## Tuning the minimum direct gap of SnSe2 (CdI2 type) by number of layers

For SnSe2 (CdI2 type), the number of layers that gives a minimum direct gap of 0.915 eV, within 0.002 eV, is sought with PBE+D3 calculations in Quantum ESPRESSO. Before these calculations, each structure was relaxed with PBE+D3(BJ). Only the settings 1, 2, 3 and 5 layers are available for runs.

A first calculation at 1 layer yields 1.109 eV. The first run used the extreme setting and gave a value that is too high, so only settings on one side remain. The next is 2 layers, which gives 0.922 eV. Right direction, too short a step. The next run, at 3 layers, gives 0.916 eV. This is within tolerance of the target, 0.915 eV, and the search ends after three runs.